Selecting among crystals of space group P4/mmm by Grüneisen parameter

The aim is to find, among 9 crystals of space group P4/mmm, one whose Grüneisen parameter equals 1.34 within 0.04. Candidates are calculated one at a time with LDA, using VASP.

For each candidate, the bulk modulus from earlier calculations is given below.

| candidate | bulk modulus (GPa) |
|---|---|
| IrRu | 391 |
| TiAlN2 | 289 |
| Sc2AsP | 104 |
| HfTiH4 | 160 |
| Ba2SeS | 47 |
| NiIrSi4 | 188 |
| SrCaTe2 | 41 |
| ScAlN2 | 241 |
| Mg4SiGe | 58 |

The choice of candidates follows a trend from earlier results for crystals of space group P4/mmm: a higher bulk modulus mostly comes with a larger Grüneisen parameter.

1. For NiIrSi4, the first candidate, the Grüneisen parameter comes out as 1.72.
2. Being above the target, the result calls for a lower bulk modulus. The next candidate, Sc2AsP at 104 GPa, gives 1.47.
3. A straight line through the two most recent results meets the target at a bulk modulus near 60 GPa. The nearest remaining candidate, Mg4SiGe with 58 GPa, gives 1.36.

The search is thus complete after three runs, with this crystal as the result.